## Searching crystals that contain tantalum for a target formation energy

Calculations with UPET at the PET-MAD-S 1.6 level are applied to 13 crystals that contain tantalum, one at a time, to find a crystal whose formation energy is −0.418 eV/atom within 0.050 eV/atom.

For each of the candidates, the mean nearest-neighbour distance has already been calculated in earlier work, and these values are collected in the table below.

\begin{tabular}{lr}
\hline
candidate & mean nearest-neighbour distance (Å) \\
\hline
TaWMo2 (P2/m) & 2.75 \\
TaMoN2 (C2/m) & 2.18 \\
Hf2TaNbV8 (R3m) & 2.66 \\
SrLi2Ta2S7 (I4/mmm) & 2.48 \\
TaW (CsCl type) & 2.80 \\
TaWCN (Pmn2\_1) & 2.19 \\
TaAl3 (P4/mmm) & 2.80 \\
TaWMo (Cmmm) & 2.73 \\
HfTaCN (P3m1) & 2.23 \\
ZrTa5CN5 (P3m1) & 2.20 \\
Ta3Mo2C5 (Immm) & 2.20 \\
Ta3NbGe2Se2 (C2) & 2.61 \\
TaVAl6 (P4/mmm) & 2.68 \\
\hline
\end{tabular}

The choice of candidates was guided by earlier results for crystals that contain tantalum, in which a larger mean nearest-neighbour distance is mostly accompanied by a higher formation energy.

The first candidate is ZrTa5CN5, whose formation energy comes out as −1.257 eV/atom. The value lies below the target, which points to a candidate whose mean nearest-neighbour distance is larger. For Hf2TaNbV8, with 2.66 Å, the result is −0.005 eV/atom. On a linear estimate from the two latest results, the target corresponds to a mean nearest-neighbour distance of roughly 2.51 Å, so SrLi2Ta2S7 (2.48 Å), the closest of those left, is calculated next and yields −1.353 eV/atom. A straight line through the last two results puts the target at a mean nearest-neighbour distance of about 2.60 Å. Of the remaining candidates, Ta3NbGe2Se2 comes nearest with 2.61 Å, and it gives −0.444 eV/atom. This value matches the target of −0.418 eV/atom within the tolerance, so this crystal is the one sought.